Objective: a longitudinal speed of sound of 4.69 km/s ± 0.10 km/s among 9 crystals of space group Imm2. Method: PBEsol in Quantum ESPRESSO, one candidate per run.

The known mean atomic mass of each candidate is listed below.

\begin{tabular}{lr}
\hline
candidate & mean atomic mass (u) \\
\hline
B3P2N & 18.06 \\
Al2GaP3 & 36.10 \\
Al2GaP2N & 33.27 \\
Mg4H5F3 & 13.27 \\
Ta2AlRhO8 & 51.65 \\
AlGa2SbAs2 & 73.01 \\
SiSn & 73.40 \\
LaScInN3 & 56.78 \\
In3SbAsP & 95.35 \\
\hline
\end{tabular}

For crystals of space group Imm2, earlier results link a higher mean atomic mass to a mostly lower longitudinal speed of sound. The next candidate is chosen on that basis. Run 1: LaScInN3, 4.84 km/s. This is too high, so a crystal with a higher mean atomic mass is next: SiSn, with 73.40 u. It gives 4.66 km/s. This is the crystal that was looked for, and the search ends.